We determine the biaxial strain in the (11-20) plane at which the volume per atom of AlP (NiAs type) reaches 15.48 Å³ to within 0.02 Å³, using PBEsol calculations in VASP 6.6.1. No settings other than -2.25, -1.5, -0.75 and 0 % were included in the calculations.

Starting at 0 %, we obtain 15.90 Å³. The result to date is too high. It is established that stretching a crystal usually gives it more volume, so the search continues with -1.5 %, for which a value of 15.62 Å³ is obtained.

From a linear estimate through the last two points, the target should lie at roughly -2.25 %. At -2.25 %, the closest available setting, we obtain 15.48 Å³. As this matches 15.48 Å³ within the tolerance, the procedure is complete after three runs.